Question: at which biaxial strain in the (110) plane does the Fermi velocity of BiTe (rock salt) reach 11.31 ×10⁵ m/s, within 0.03 ×10⁵ m/s? Calculations with TPSS in VASP 6.6.1 answer it. The geometries used here were relaxed with PBE beforehand. The only available settings are 0, +0.5, +1 and +1.5 %.

At 0 %, the first run gives 11.45 ×10⁵ m/s. Because the first run already sits at the end of the available range and its result is too high, the search continues on the one remaining side with +0.5 %, which yields 11.32 ×10⁵ m/s. The target, 11.31 ×10⁵ m/s, is reached within tolerance, so the search ends here after two runs.